Calculations with PBE, performed in Quantum ESPRESSO, are used to locate the share of Cs replaced by Rb at which Cs2PdBiAs (Amm2) has a formation energy of -0.444 eV/atom, within 0.001 eV/atom. Within this study, a crystal can be computed at 0, 25, 50, 75 and 100 % only.

At 100 %, the starting point, the calculation returns -0.426 eV/atom.
With the extreme setting of the first run giving too high a result, every remaining candidate lay on a single side of it. Of these, 75 % was tried next, and the calculation returned -0.438 eV/atom.
Since the value is approaching the target but has not reached it, the following run is at 25 %. It returns -0.444 eV/atom.
The result falls within the tolerance, which concludes the search.